Target: a volume per atom of 19.821 Å³ ± 0.040 Å³ for Si (diamond). Setting varied: biaxial strain in the (110) plane. Method: LDA in ABINIT 10.8.3. Runs are available only at -1.5, -0.75, 0, +0.75 and +1.5 %.

A first calculation at 0 % yields 19.621 Å³. Because stretching a crystal usually gives it more volume, a value that is too low calls for a move toward +1.5 %. That run gives 20.067 Å³.

From the last two runs, a straight line places the target at roughly +0.67 %, so the nearest available setting, +0.75 %, is run next and gives 19.841 Å³. The value falls inside the tolerance, and the search ends here.